# Which of the crystals that contain rubidium has the wanted volume per atom?

Task: among 10 crystals that contain rubidium, find one with a volume per atom of 30.9 Å³, within 0.4 Å³. Each candidate is calculated separately with PBE+D3(BJ) in the unnamed code. Below, the known mean atomic mass of each candidate is listed:

| candidate | structure | mean atomic mass (u) |
|---|---|---|
| RbCl4 | P6/mmm | 45.45 |
| RbCdCO3F | P-6m2 | 39.55 |
| RbH | rock salt | 43.24 |
| Rb2As | I4/mmm | 81.95 |
| RbBr | rock salt | 82.69 |
| RbAs2 | R-3m | 78.44 |
| RbSr2Si4 | P4/mmm | 53.29 |
| Rb2O | P-3m1 | 62.31 |
| RbSi2 | I4/mmm | 47.21 |
| RbBr | CsCl type | 82.69 |

Among crystals that contain rubidium, earlier results show that a higher mean atomic mass mostly goes with a larger volume per atom. We use this to choose the next candidate.

1. First, RbH is calculated, giving 26.2 Å³.
2. Too low. A higher mean atomic mass is needed, so RbSr2Si4 (53.29 u) is next, giving 30.2 Å³.
3. Since the result is too low, we pick a crystal with a higher mean atomic mass, namely Rb2O (62.31 u), and get 29.7 Å³.
4. The result for Rb2O moved away from the target, against the rule of thumb, so mean atomic mass is not all that counts. The search goes on. With the value below the target, RbAs2 is chosen for its higher mean atomic mass of 78.44 u. It yields 30.7 Å³.

That is within the tolerance, so this crystal is the answer, found after four runs.